# Locating a required formation energy among crystals of space group C2

Which of these 13 crystals of space group C2 reaches a formation energy of -2.25 eV/atom, within 0.09 eV/atom? Candidates are calculated singly with PBE in GPAW 26.7.0. Start from volume per atom, known for each candidate from earlier calculations.

```
candidate     volume per atom (Å³)
In2Cu2Te3S                    28.5
SiGe3O8                       15.5
Al5Sb2AsP2                    24.7
Al3InB2As4P2                  20.1
TiTaSi3Ge                     14.9
Hf2Nb4B5                      13.8
ZrTaSi2Ge2                    16.4
Si6Ge5Sn2C3                   18.7
Hf2Nb4C5                      12.7
HfTiSi3Ge                     15.8
Si2SeS3                       24.2
MgSi2SnO7                     11.7
MgZn3Cd2O6                    13.6
```

Guide: in earlier results for crystals of space group C2, the formation energy is mostly higher where the volume per atom is larger. Calculating TiTaSi3Ge first yields a formation energy of -0.44 eV/atom. The result is above the target, so we move to a smaller volume per atom and take MgSi2SnO7, at 11.7 Å³. Result: -2.41 eV/atom. A linear estimate places the target at about 12.0 Å³ in volume per atom. Of the remaining crystals, Hf2Nb4C5 (12.7 Å³) is nearest. Result: -0.80 eV/atom. The results so far and the rule guiding the search place the volume per atom of the wanted crystal between 11.7 Å³ and 12.7 Å³. No untried candidate lies in this range, so the search ends without a match. The closest result was that of MgSi2SnO7, at -2.41 eV/atom.